What pressure puts the change in volume per atom of LaAlO3 (cubic perovskite) at -1.42 %? Within 0.20 % is good enough. We try settings one by one with PBEsol+D3 in SIESTA 5.4.2. Runs are possible at 3, 6, 9 and 12 GPa. That's the full list.

First run: 6 GPa. Result: -2.65 %. The value is too low. To see which way it moves, we need a second run. At 3 GPa it's -1.40 %. That is inside the tolerance. We end the search after two runs. For exactly -1.42 %, interpolation between the runs gives about 3.05 GPa.